Goal: a density of 4.55 g/cm³ for LiNbO3 (R-3c), within 0.01 g/cm³, by choice of biaxial strain in the (11-20) plane. The runs are done with PBE in VASP 6.6.1. The calculations can be set up for the following settings and no others: -3, -2, -1 and 0 %.

We start at 0 % and obtain 4.53 g/cm³.

So far the result is too low. We know that stretching a crystal usually lowers its density. This points to -1 % as the next setting, which gives 4.59 g/cm³. The search ends without a setting inside the tolerance. The results for -1 % and 0 %, which are neighbours, enclose the target of 4.55 g/cm³. Of these, 0 % comes closest with 4.53 g/cm³. Drawing a straight line between them gives about -0.3 % for the target.